Sought: a crystal, out of 12 films with (110) faces, whose electron affinity is within 0.100 eV of 4.324 eV. Method: HSE06@PBE. Program: GPAW 26.7.0. One candidate per run. All structures had been relaxed with r2SCAN before these calculations.

Earlier calculations give the following values of the band gap for the candidates.

\begin{tabular}{lrrr}
\hline
candidate & crystal structure & film & band gap (eV) \\
\hline
ZrSeS(110) & Imma & 5.3 Å & 2.179 \\
ZrSiO4(110) & I4\_1/amd & 9.4 Å & 6.318 \\
LiF(110) & rock salt & 4.3 Å & 7.647 \\
Al2AsP(110) & Pmn2\_1 & 10.2 Å & 2.442 \\
NbN(110) & I4\_1md & 17.5 Å & 0.766 \\
SrCaTe2(110) & P4/mmm & 16.2 Å & 2.622 \\
Si3Ge(110) & Pmma & 4.1 Å, H-capped & 3.394 \\
MgSe(110) & zinc blende & 8.4 Å & 3.722 \\
CdSe(110) & zinc blende & 8.7 Å & 2.099 \\
Rb2ICl(110) & P4/mmm & 5.8 Å & 4.645 \\
KCl(110) & rock salt & 11.0 Å & 5.593 \\
ZnSiP2(110) & I-42d & 9.5 Å & 1.704 \\
\hline
\end{tabular}

In earlier results for films with (110) faces, band gap and electron affinity mostly move in opposite directions, with a larger band gap corresponding to a smaller electron affinity. Candidates are chosen accordingly.

The first candidate is MgSe(110). Its electron affinity comes out as 3.147 eV. The value is below the target. The next candidate, ZnSiP2(110), has a smaller band gap (1.704 eV) and gives 4.361 eV. With a deviation from 4.324 eV inside the tolerance, this crystal is the one sought.